Search of crystals that contain indium for a specified value of formation energy

The aim is to identify which of 15 crystals that contain indium has a formation energy of -0.5959 eV/atom, within 0.0700 eV/atom. The formation energy is calculated for one candidate at a time, using WC in SIESTA. The following table lists the candidates and their known mean atomic mass.

```
candidate     structure  mean atomic mass (u)
InCu2          P6_3/mmc                  80.6
InCuAgAu         P4/mmm                 120.8
ScInSiGeO7           P1                  33.9
YScAlInN4          P2/m                  41.5
GaIn2N3            Immm                  56.9
InAgS2            I-42d                  71.7
YSc2InN4           P2/m                  43.7
GaInAsP            Pmm2                  72.6
InTlS2           I4/mcm                  95.8
InCuNF             P3m1                  52.8
Ca2InN             Cmcm                  52.2
InCu4Bi           F-43m                  96.3
GaInSb2           F-43m                 107.0
Ga5InSb3As2P         Cm                  84.1
GaInSbAs           Pmm2                  95.3
```

Earlier results for crystals that contain indium show that those with a higher mean atomic mass mostly have a higher formation energy. This relation is used to guide the choice of candidates.

1. Starting with InCu2, the result obtained is 0.0994 eV/atom.
2. The value lies above the target. The search therefore moves to GaIn2N3, whose mean atomic mass of 56.9 u is lower, and obtains -0.0491 eV/atom.
3. This is too high, so a crystal with a lower mean atomic mass is chosen next: YScAlInN4, with a mean atomic mass of 41.5 u. It gives -1.3940 eV/atom.
4. Fitting a straight line to the last two points gives a mean atomic mass of roughly 50.6 u for the target. Among the candidates left, Ca2InN, with 52.2 u, is closest. Its result is -0.9593 eV/atom.
5. A linear estimate from the two most recent results puts the target near a mean atomic mass of 61.1 u. The nearest remaining candidate is InCuNF (52.8 u), which yields -0.5414 eV/atom.

This is the crystal that was sought, and the search concludes here.